We look for the biaxial strain in the (001) plane that brings the volume per atom of BaCo2Bi2O (P4/mmm) to 22.477 Å³, within 0.020 Å³, using PBE calculations in Quantum ESPRESSO. We can compute the crystal only at -2.25, -1.5, -0.75 and 0 %.

The first run, at 0 %, gives 22.630 Å³. The value so far is too high. Since stretching a crystal usually gives it more volume, the next run moves to -0.75 %, which gives 22.520 Å³. The change moved the result toward the target but not all the way. A run at -2.25 % gives 22.311 Å³. Since the runs at -2.25 % and -0.75 % bracket the target, the next one goes to -1.5 %, which yields 22.414 Å³. Neither -1.5 % nor -0.75 % hits the target within the tolerance, although these neighbouring settings bracket 22.477 Å³. The closest result belongs to -0.75 %, at 22.520 Å³. Drawing a straight line between the two gives an estimate of about -1.05 % for where the target lies.